### A target mean nearest-neighbour distance for Ag3PSe4 (Pmn2_1): search over the thickness of a film with (100) faces

The task is set for Ag3PSe4 (Pmn2_1). At which thickness of a film with (100) faces does its mean nearest-neighbour distance come to 2.347 Å, within 0.001 Å? Calculations with PBEsol in the unnamed code are used to answer this. Only the settings 3.9, 7.8, 11.8 and 15.7 Å are available for runs.

At 15.7 Å, a first value of 2.361 Å is obtained.

Too high a value was returned by the first run. That run had been made at an extreme setting. For this reason the remaining candidates all lie on one side, and 7.8 Å is taken next. The result is 2.347 Å.

This lies within the tolerance of the target. The search is finished after two runs.